Among 12 crystals that contain antimony, we look for one with a formation energy of -0.224 eV/atom, within 0.020 eV/atom. We calculate candidates one by one with r2SCAN in the unnamed plane-wave code. For each candidate, the table gives the known mean atomic mass.

```json
[
  {"candidate": "ZrNi2Sb", "structure": "P6_3/mmc", "mean atomic mass (u)": 82.59},
  {"candidate": "Mg6SbAs3", "structure": "R-3m", "mean atomic mass (u)": 49.24},
  {"candidate": "AlGaSbN", "structure": "Pmm2", "mean atomic mass (u)": 58.12},
  {"candidate": "Al6SbP5", "structure": "P3m1", "mean atomic mass (u)": 36.54},
  {"candidate": "Al6Sb3As2P", "structure": "P31m", "mean atomic mass (u)": 59.00},
  {"candidate": "Al2Ga2SbN3", "structure": "Amm2", "mean atomic mass (u)": 44.65},
  {"candidate": "Ga7Sb6N", "structure": "R3m", "mean atomic mass (u)": 88.04},
  {"candidate": "Sr2Ca2Sb2O", "structure": "Imm2", "mean atomic mass (u)": 73.56},
  {"candidate": "Al2SbAs", "structure": "Pmn2_1", "mean atomic mass (u)": 62.66},
  {"candidate": "Cu2Au4Pd3Sb3", "structure": "P3m1", "mean atomic mass (u)": 133.29},
  {"candidate": "Bi5Sb3", "structure": "R3m", "mean atomic mass (u)": 176.27},
  {"candidate": "AlGaIn2Sb4", "structure": "P-4m2", "mean atomic mass (u)": 101.67}
]
```

Earlier results for crystals that contain antimony show that those with a higher mean atomic mass mostly have a higher formation energy. We use this to guide the choice.

1. We start with ZrNi2Sb, whose formation energy comes out at -0.589 eV/atom.
2. The result falls short, so we pick AlGaIn2Sb4, whose mean atomic mass is higher at 101.67 u. We obtain -0.227 eV/atom.

With this crystal the search is complete after two runs, since it is the one we are looking for.